Finding the thickness of a film with (111) faces that gives Co (fcc) the wanted mean nearest-neighbour distance

Problem: at which thickness of a film with (111) faces does the mean nearest-neighbour distance of Co (fcc) reach 2.450 Å, to within 0.003 Å? We answer this with PBE calculations in VASP. Keep in mind that calculations are available only at 4.1, 8.1, 12.2 and 16.2 Å, so the answer has to be one of these settings.

We start at 12.2 Å and obtain 2.441 Å.

The result falls short of the target. A second point is needed to see the trend, and at 16.2 Å we find 2.450 Å.

This is within the tolerance, so the search stops here.